The aim is a mean nearest-neighbour distance of 2.431 Å (tolerance 0.002 Å) for Ni6SiGe (P4/mmm), to be reached by varying the biaxial strain in the (001) plane. Calculations use PBE in VASP. Calculations are available only at -3, -2, -1 and 0 %.

The first run, at 0 %, gives 2.479 Å.

-2 % is chosen next because the value is too high and stretching a crystal usually moves its atoms apart. This run gives 2.455 Å.

The result moved toward the target without reaching it. A run further on, at -3 %, returns 2.430 Å.

No further adjustment is required, as this result meets the tolerance.